At which biaxial strain in the (001) plane does the volume per atom of Li2AlGaO4 (C2/m) reach 8.928 Å³, to within 0.020 Å³? Calculations with PBE in Quantum ESPRESSO 7.5 answer this. No setting other than 0, +1, +2 and +3 % can be run.

A first run is made at +1 %. It gives 8.806 Å³. The value so far is too low. Since stretching a crystal usually gives it more volume, the next setting is +2 %, on the side this points to. It gives 8.924 Å³. The result is within the tolerance. The search is complete after two runs.